Using PBEsol in Quantum ESPRESSO 7.5, candidates from 13 films that contain titanium are calculated in turn to find a density of states near the Fermi level of 1.25 states/eV per atom, within 0.03 states/eV per atom.

The candidates, with mean nearest-neighbour distance as known from earlier calculations:

| candidate | crystal structure | film | mean nearest-neighbour distance (Å) |
|---|---|---|---|
| TiTaAl3Co(010) | Amm2 | 7.3 Å | 2.53 |
| TiCoO3(0001) | R-3 | 9.2 Å | 1.88 |
| ZrTiSi2Ge2(110) | F222 | 4.3 Å | 2.54 |
| TiTaVC3(110) | I4mm | 8.6 Å | 2.05 |
| ZrTiSi2(010) | Pmn2_1 | 20.1 Å | 2.51 |
| Hf2TiNi3(010) | – | 15 Å, Ti at the surface | 2.55 |
| ZrTi3N4(110) | P4/mmm | 6.5 Å | 2.06 |
| Ti3Nb2N5(110) | I4/mmm | 6.4 Å | 2.06 |
| TiRh2W(110) | P4/mmm | 9.8 Å | 2.60 |
| Zr2Ti3N5(001) | C2/m | 9.8 Å | 2.05 |
| TiIn(110) | P4/mmm | 8.4 Å | 2.89 |
| TiTaC2(110) | P4/mmm | 10.9 Å | 2.12 |
| TiPtSi2(010) | P2_1/m | 7.4 Å | 2.45 |

For films that contain titanium, earlier calculations found a higher density of states near the Fermi level mostly where the mean nearest-neighbour distance is larger. The next candidate is picked on that basis.

1. The search begins with TiRh2W(110), whose density of states near the Fermi level is 1.07 states/eV per atom.
2. Since the value is too low, TiIn(110) is tried next for its larger mean nearest-neighbour distance of 2.89 Å. It gives 1.23 states/eV per atom.

Done. TiIn(110) gives 1.23 states/eV per atom, within range of 1.25 states/eV per atom, after two runs.